For NaLiBrCl (R3m), the pressure is varied until the lattice parameter c comes within 0.0100 Å of 18.9619 Å. All runs use LAK in VASP 6.6.1. Runs are available only at 0, 0.5, 1 and 1.5 GPa.

First run: 19.0173 Å at 1 GPa. So far the result is too high. Since pressure usually shortens the lattice parameters, the search moves to 1.5 GPa. The value there is 18.9664 Å. That is within the allowed distance from 18.9619 Å. The search is complete.